Minimum direct gap of ScInN2 (P4/mmm) as a function of shear strain between [001] and [110]

For ScInN2 (P4/mmm), we look for the shear strain between [001] and [110] at which the minimum direct gap equals 0.927 eV within a tolerance of 0.008 eV. The answer is found by running PBEsol calculations in Quantum ESPRESSO 7.5 at several settings. Calculations in this data set can be run only at 0, +1.8, +3.6 and +5.4 %, and no intermediate settings are available.

A first calculation at 0 % returns 0.952 eV.

The search began at one end of the settings, where the result turned out too high. Only one direction was left open after that, and the following run, at +1.8 %, gave 0.911 eV.

No setting met the tolerance. 0 % and +1.8 % are neighbouring settings whose results lie on either side of the target of 0.927 eV, but neither comes close enough. The closer of the two is +1.8 %, with 0.911 eV, and a straight line between the two results reaches the target at about +1.1 %.